### Finding the thickness of a film with (11-20) faces that gives ZnCdSe2 (P3m1) a target mean nearest-neighbour distance

For ZnCdSe2 (P3m1), the mean nearest-neighbour distance should come to 2.476 Å, within 0.001 Å. Calculations with r2SCAN in the unnamed code determine the thickness of a film with (11-20) faces needed. Calculations are available only at the following settings: 6.2, 8.2, 10.3 and 12.4 Å.

A first calculation at 6.2 Å yields 2.458 Å. Starting at an extreme setting gave a value below the target. The remaining candidates therefore all lie on one side, and 10.3 Å is tried next. The result is 2.473 Å. Continuing in the same direction, the run at 12.4 Å yields 2.476 Å. The search is complete, since the result now meets the target of 2.476 Å within the tolerance. It used three runs.